Adjusting biaxial strain in the (110) plane to obtain a given density for BaMoO3 (cubic perovskite)

Calculations with rev-vdW-DF2, run in VASP, are used to locate the biaxial strain in the (110) plane at which the density of BaMoO3 (cubic perovskite) comes to 7.12 g/cm³, with a tolerance of 0.02 g/cm³. Calculations are available at -2, -1, 0, +1 and +2 % and at no other settings.

The first run, at 0 %, gives 7.04 g/cm³. The value so far is too low. Since stretching a crystal usually lowers its density, the next setting is −1 %, which gives 7.12 g/cm³. Here the result agrees with the target of 7.12 g/cm³ to within the tolerance, and the search closes after two runs.